At which share of Cl replaced by Br does the density of LiCl (rock salt) reach 3.3 g/cm³, within 0.1 g/cm³? I answer this with PET-OMAD-S calculations in UPET. Runs are available at 0, 25, 50, 75 and 100 % and at no other settings.

The first run, at 50 %, gives 3.0 g/cm³. That is too low, and one run does not show which way to go, so I try 0 %. It gives 2.2 g/cm³. From a straight line through the last two points, the target lies at roughly 69 %. I use 75 % and get 3.3 g/cm³. This result lies within the tolerance of the target, and I stop after three runs.

Table of runs, in order of execution:

| share replaced (%) | density (g/cm³) |
|---|---|
| 50 | 3.0 |
| 0 | 2.2 |
| 75 | 3.3 |